## GaS (P6_3/mmc): the shear strain between [1-100] and [11-20] for a given band gap

Wanted is the shear strain between [1-100] and [11-20] at which the band gap of GaS (P6_3/mmc) comes to 1.891 eV, give or take 0.008 eV. The answer comes from calculations with r2SCAN+D3(BJ) in the unnamed plane-wave code. The available settings are limited to 0, +1.12, +2.25 and +3.38 %.

The search starts at 0 %. The result is 1.946 eV.

The first run used a setting at one end of the range. Its value was too high. Only settings on one side remain. The next run uses +1.12 %. It gives 1.895 eV.

The result is close enough to the target. No further runs are needed.